# Biaxial strain in the (001) plane and the electronic permittivity of AlN (rock salt)

Calculations with r2SCAN in the unnamed code are used to find the biaxial strain in the (001) plane at which AlN (rock salt) attains an electronic permittivity of 4.681, to within 0.005. Runs can be carried out at -3.6, -2.4, -1.2 and 0 %, and at no other setting.

The first run, at 0 %, gives 4.749.

The value from the first run, made at the end of the available range, is too high. The search accordingly moves to the settings that remain on one side, beginning with −2.4 %, which gives 4.680.

This value lies within the tolerance of the target, so the search stops here.

Between the calculated points, the exact target of 4.681 corresponds to roughly −2.37 %.